The task is to find, among 17 crystals that contain nickel, a crystal whose volume per atom is 17.5 Å³ within 0.4 Å³. Each candidate is calculated in turn with PBE, using VASP.

Each candidate's mean atomic mass is available in advance, and the values are set out below.

\begin{tabular}{lrr}
\hline
candidate & structure & mean atomic mass (u) \\
\hline
NiAuSnSb & P3m1 & 124.0 \\
V2CrCo6Ni3 & R-3m & 57.0 \\
Mg2Ni3Pd3N2 & P4mm & 57.2 \\
In9Ni2Pt11 & C2/m & 149.8 \\
Al2NiCuRu & I4mm & 55.5 \\
Ni2Pd4SiGe2 & Pm & 79.6 \\
YZr4Ni5Sn5 & R3m & 89.4 \\
Cs3Ga4Ni & Pmmn & 92.0 \\
Al2Ni & I4/mmm & 37.6 \\
MnNi2Mo & P4/mmm & 67.1 \\
Ni3Au5 & P4mm & 145.1 \\
DyGa3Ni & Cmcm & 86.1 \\
ScNi6AsP3 & P-6m2 & 51.4 \\
LiZnAl4Fe2Ni4 & Pm & 43.9 \\
Li5Ni2Rh6C4 & Cmmm & 48.1 \\
ZrTiNi2O6 & R3 & 35.2 \\
Co4NiSi10 & I4/m & 38.4 \\
\hline
\end{tabular}

For crystals that contain nickel, earlier results indicate that the volume per atom is mostly larger where the mean atomic mass is higher. We let this steer the search.

1. The first candidate is V2CrCo6Ni3, whose volume per atom comes out at 10.9 Å³.
2. Too low, so a higher mean atomic mass is wanted. We take YZr4Ni5Sn5 (89.4 u), which yields 19.9 Å³.
3. A straight line through the last two results puts the target at a mean atomic mass of about 80.8 u. Of the candidates left, Ni2Pd4SiGe2 (79.6 u) comes nearest, and it gives 14.3 Å³.
4. Drawing a straight line through the two most recent results, we expect the target near a mean atomic mass of 85.2 u. The closest remaining candidate is DyGa3Ni, at 86.1 u, which yields 17.6 Å³.

That matches the target of 17.5 Å³, so this crystal is the one sought.